Screening of crystals that contain selenium by mean nearest-neighbour distance

Among 12 crystals that contain selenium, the one with a mean nearest-neighbour distance of 2.55 Å, within 0.01 Å, was sought. The mean nearest-neighbour distance was calculated for one candidate at a time with SevenNet-l3i5+D3(BJ) in SevenNet 0.13.0. Known values of mean atomic mass for the candidates are given in the table.

| candidate | mean atomic mass (u) |
|---|---|
| WMo3Te2SeS5 (Pm) | 81 |
| Ga3In5Te3Se5 (Cm) | 98 |
| PtSnSe2S2 (P3m1) | 89 |
| H8SeC9 (P2_1/c) | 11 |
| MgZnSeS (P3m1) | 50 |
| Sn4Se5S3 (Cm) | 80 |
| Zn2Cd2TeSe2S (R3m) | 84 |
| As2Se3 (P2_1/c) | 77 |
| GeSeS (P3m1) | 61 |
| Sb2Se5 (C2/m) | 91 |
| Mg4TeSe3 (Cm) | 58 |
| Ga4In2SeS5 (Cm) | 62 |

The selection was guided by earlier results for crystals that contain selenium, in which a higher mean atomic mass is mostly accompanied by a larger mean nearest-neighbour distance. For WMo3Te2SeS5, the first candidate, the calculation gave 2.46 Å. As the value fell short of the target, Zn2Cd2TeSe2S, whose mean atomic mass is higher at 84 u, was calculated next and gave 2.51 Å. This result is too low, so a candidate with a higher mean atomic mass was taken next: PtSnSe2S2, with a mean atomic mass of 89 u. It gave 2.55 Å. The search was accordingly concluded, this crystal being the one that was looked for.